We seek the biaxial strain in the (001) plane at which the in-plane stress of Zr7C3N4 (C2/m) comes to 7.92 GPa, within 0.90 GPa. Each run is a calculation with MACE-MPA-0 in MACE. Runs are possible at -1.6, -0.8, +0.8 and +1.6 % and at no other setting.

We begin at -0.8 %. The result is -4.48 GPa. The value so far is too low. It is known that more stretching needs more tensile stress. The next setting is therefore +1.6 %, on the side this points to. It gives 8.16 GPa.

This lies within the tolerance. The search ends here. The exact target of 7.92 GPa would lie at roughly +1.554 %, by interpolation between the runs.